We search 12 crystals of four elements for a formation energy of -0.4847 eV/atom, within 0.0700 eV/atom, calculating one candidate after another with PBEsol in Quantum ESPRESSO.

The table shows the mean nearest-neighbour distance of every candidate, taken from earlier calculations.

```
candidate,structure,mean nearest-neighbour distance (Å)
NaZnBO3,C2/c,1.68
Co2Ni2Si3Ge,Pm,2.27
Zn2GeSnO6,C2/m,1.91
Ta2WCN2,P3m1,2.19
ZrHfAlN3,P3m1,2.14
Al3NiCuRu,P3m1,2.51
HfSiGeC,P3m1,2.08
Ga4In2As3P3,Cm,2.42
NaVMnF6,P4_2nm,1.99
GaInAg2O4,P2/m,2.04
Cs2PdPt2Se4,Fmmm,2.73
Ti2SnPb3O9,P4mm,2.04
```

The choice follows a trend seen for crystals of four elements. Earlier results show that a larger mean nearest-neighbour distance mostly comes with a higher formation energy.

First up is NaZnBO3, which gives -1.9405 eV/atom.

That is too low, so the next pick has a larger mean nearest-neighbour distance: Ta2WCN2, at 2.19 Å. It gives -0.9220 eV/atom.

A linear estimate through the last two points suggests a mean nearest-neighbour distance near 2.41 Å. Ga4In2As3P3, with 2.42 Å, is the nearest candidate left, and it gives -0.2753 eV/atom.

Fit a straight line to the last two results and the target falls at a mean nearest-neighbour distance of roughly 2.35 Å. We take Co2Ni2Si3Ge, with 2.27 Å, and get -0.5229 eV/atom.

That matches the target -0.4847 eV/atom within the tolerance, so this is the crystal we wanted.